Goal: a minimum direct gap of 6.90 eV for ZrO2 (P4_2/nmc), within 0.01 eV, by choice of biaxial strain in the (001) plane. The runs are done with PBE0@PBE in GPAW. The crystal structures were relaxed with PBEsol before these calculations. The calculations can be set up for the following settings and no others: -2.4, -1.6, -0.8 and 0 %.

At −2.4 %, the first calculation yields 7.08 eV. The first result, taken at an end of the range, was too high. This leaves only one direction open. Running with −0.8 % gives 6.96 eV. A straight line through the last two runs reaches the target at about 0.00 %. The nearest available setting is 0 %, which gives 6.90 eV. The value is close enough to the target, so the search ends after three runs.